**Finding the biaxial strain in the (001) plane that gives GaAl3N4 (Cm) a chosen band gap**

The question is which biaxial strain in the (001) plane brings the band gap of GaAl3N4 (Cm) to 3.45 eV, within 0.02 eV. Calculations with PBEsol in VASP answer it. The set of possible settings is limited to -1.2, 0, +1.2 and +2.4 %.

Starting at +2.4 % yields 3.08 eV. The first setting lay at the edge of the range. The resulting value was too low. The search could only continue in one direction. It continued with +1.2 %. The value there is 3.29 eV.

Fitting a straight line to the last two points puts the target at about +0.3 %. The run at 0 %, the nearest option, gives 3.46 eV. The result lies within the tolerance. No further runs are needed.